# Setting the density of CuAu3Sn4 (P2/m) by strain along [001] under uniaxial stress

Target: a density of 11.203 g/cm³ for CuAu3Sn4 (P2/m), tolerance 0.005 g/cm³. Variable: strain along [001] under uniaxial stress. Calculations: LDA in SIESTA 5.4.2. The accessible settings are limited to -3, -2, -1 and 0 %.

The first run, at -1 %, gives 11.218 g/cm³. Stretching a crystal usually lowers its density. With the value too high, this points to 0 % as the next setting. Result: 11.192 g/cm³. The results for the adjacent settings -1 % and 0 % enclose 11.203 g/cm³, yet each lies outside the tolerance. The closest result belongs to 0 % and amounts to 11.192 g/cm³. Joining the two results by a straight line gives an estimate of about -0.4 % for the target.